We calculate the volume per atom of CoRh (R-3m) with CHGNet 0.3.0 in the chgnet package at several values of the biaxial strain in the (0001) plane, and stop when it reaches 12.56 Å³ within 0.04 Å³. At present the workflow accepts just the settings -3, -1.5, 0, +1.5 and +3 %.

At 0 %, the first calculation yields 12.71 Å³. The last run leaves the value too high. It is known that stretching a crystal usually gives it more volume. Accordingly, the next run takes -1.5 %, giving 12.56 Å³. This lies within the tolerance, and the search closes after two runs.